We look for the biaxial strain in the (10-10) plane that gives Mg4SiGeO8 (P3m1) a density of 3.50 g/cm³, within 0.01 g/cm³, using PBEsol calculations in VASP. The settings that can be run are 0, +0.75, +1.5 and +2.25 %, and nothing in between.

Starting at 0 %, the result is 3.60 g/cm³. So far the result is too high, and it is known that stretching a crystal usually lowers its density. The search therefore continues with +1.5 % and obtains 3.54 g/cm³. Next, a linear estimate from the last two runs gives about +2.50 %, so the run is made at +2.25 %. It gives 3.50 g/cm³. The target of 3.50 g/cm³ is now met within the tolerance, and the search is complete.